For SiC (I-4m2), the biaxial strain in the (001) plane is varied until the volume per atom is 10.661 Å³ within 0.020 Å³. All runs use PBE+D3(BJ)-ATM in the unnamed code. The available settings are limited to -2, -1, 0, +1 and +2 %.

Starting at 0 % gives 10.528 Å³.

So far the result is too low, and because stretching a crystal usually gives it more volume, the search moves to +2 %: 10.744 Å³.

A linear estimate through the last two results gives about +1.2 %. Nearest available is +1 %: 10.649 Å³.

The result is within the tolerance, and the search stops.